Which of 10 crystals that contain nickel has a longitudinal speed of sound of 5.57 km/s, within 0.06 km/s? The candidates are calculated one by one with PBE in VASP.

For all candidates, the mean atomic mass is available beforehand. The values are as follows.

```
candidate           mean atomic mass (u)
Ni3PbC (Pm-3m)                        79
Ni2Pd (I4/mmm)                        75
TaMnAlNi (F-43m)                      80
NiMo (P4/mmm)                         77
NiBiO3 (R3c)                          63
CoNiCu (I4mm)                         60
FeCoNi (I4mm)                         58
NiCu3 (Cu3Au type)                    62
LiNi3C (Pm-3m)                        39
NiPtRh2Pb8 (P422)                    176
```

Earlier results for crystals that contain nickel show that those with a higher mean atomic mass mostly have a lower longitudinal speed of sound. This guides the choice of candidates.

1. Starting with NiPtRh2Pb8, the calculation gives a longitudinal speed of sound of 2.93 km/s.
2. With the value too low, Ni2Pd is chosen next for its lower mean atomic mass of 75 u. Its result is 5.28 km/s.
3. A straight line through the last two results puts the target at a mean atomic mass of about 63 u. NiBiO3 comes nearest among those left, at 63 u. It gives 4.70 km/s.
4. The value obtained for NiBiO3 departs from the target rather than approaching it. This shows that the mean atomic mass is not the only relevant factor, and further candidates are considered. Since the value is too low, a candidate with a lower mean atomic mass follows, namely FeCoNi with 58 u. The calculation gives 5.57 km/s.

This identifies the crystal sought, after four runs.